### A crystal with a set electron affinity among films with (100) faces

The task is to find a crystal with an electron affinity of 4.331 eV, within 0.100 eV, among 13 films with (100) faces. Calculations run one by one with PBE in GPAW 26.7.0. For each candidate, the band gap is already known from earlier calculations. The values are:

```
candidate        crystal structure    film  band gap (eV)
Zn4CdTe4S(100)                Imm2   6.5 Å           1.81
In3Sb2As(100)                 Imm2   6.9 Å           0.39
AlB2N3(100)                   Imm2   5.5 Å           2.64
MgSiO3(100)                   C2/m  10.4 Å           3.11
Al4GaAs2P3(100)               Imm2   4.0 Å           2.16
CaPbO2(100)                   Pmma   7.4 Å           1.44
SiGeN2O(100)                  P2_1   9.7 Å           2.70
GaIn2As3(100)                 Imm2   8.5 Å           0.88
CuAgAs2S2(100)              Pmn2_1   3.9 Å           0.35
MnCdTe2(100)                Pmn2_1   9.2 Å           0.68
ZnCd2S3(100)                 I-4m2   6.1 Å           1.79
Na4ZrCO6(100)                   C2  14.0 Å           2.90
MgCd4Te5(100)                 Imm2   7.0 Å           1.63
```

Earlier results for films with (100) faces show a trend. Those with a larger band gap mostly have a smaller electron affinity. This guides the choice of the next candidate. The first candidate is Na4ZrCO6(100). Its electron affinity comes out as 1.529 eV. That is too low. Next comes a crystal with a smaller band gap: CuAgAs2S2(100), at 0.35 eV. It gives 4.755 eV. The two latest results on a straight line point to a band gap near 0.69 eV. Of the remaining crystals, MnCdTe2(100) is closest, with 0.68 eV. It gives 4.141 eV. Linear estimate: band gap about 0.58 eV. Closest left: In3Sb2As(100), at 0.39 eV. Value: 4.315 eV. This is the crystal the search was for. The search ends.